The pressure is sought at which Cd3BiP (Cmme) has a mean nearest-neighbour distance of 2.664 Å (tolerance 0.002 Å). Runs are done with PBEsol in VASP 6.6.1. The search is confined to 0, 0.5, 1 and 2 GPa, since runs are possible at these settings only.

The first run, at 0 GPa, gives 2.696 Å. Status: the value is too high. It is known that pressure usually brings the atoms closer together. Setting 0.5 GPa lies on the side this indicates, and its result is 2.688 Å. By a linear estimate the target lies at about 2.00 GPa. The nearest setting, 2 GPa, is run next and gives 2.664 Å. That meets the target of 2.664 Å within the set tolerance, so no further runs are needed.